Let's find which of 14 crystals that contain phosphorus reaches a minimum optical phonon frequency of 47.7 cm⁻¹, within 3.0 cm⁻¹. The minimum optical phonon frequency of each candidate comes from MACE-MPA-0 in MACE, one at a time.

From earlier calculations, we already know the bulk modulus of each candidate:

| candidate | structure | bulk modulus (GPa) |
|---|---|---|
| CuRh2P2I2 | F-43m | 50.57 |
| TaNb3P4 | C2 | 207.41 |
| Ga2In2SbP3 | Amm2 | 62.12 |
| Mg4Cu4AsP3 | P-43m | 77.83 |
| Al3Ga3AsP5 | P3m1 | 85.86 |
| AlGa4As4P | I-4m2 | 72.36 |
| BaNi2AsP | P4mm | 81.90 |
| Ca3PN | Pm-3m | 69.21 |
| ZrP2S6 | Fdd2 | 7.55 |
| Mg2SiSnP4 | C2 | 77.11 |
| InB4Sb4P | I-4 | 92.54 |
| Al2In2BiP3 | Pm | 59.89 |
| Al2Ga3Bi2P3 | R3m | 53.78 |
| SrMgCuP2 | P3m1 | 53.97 |

For crystals that contain phosphorus, the bulk modulus and the minimum optical phonon frequency have mostly risen together in earlier results: a higher bulk modulus, a higher minimum optical phonon frequency. That tells us where to look next. The first candidate is CuRh2P2I2, which gives 42.1 cm⁻¹. We're under the target, so the next candidate should have a higher bulk modulus. Al2In2BiP3 has 59.89 GPa, and it comes out at 33.6 cm⁻¹. Against what the rule of thumb suggests, Al2In2BiP3 takes us further from the target, which shows the bulk modulus isn't the whole story. We're under the target, so the next candidate should have a higher bulk modulus. Al3Ga3AsP5 has 85.86 GPa, and it comes out at 48.0 cm⁻¹. Since the result is within the tolerance of the target value, this is the crystal we wanted.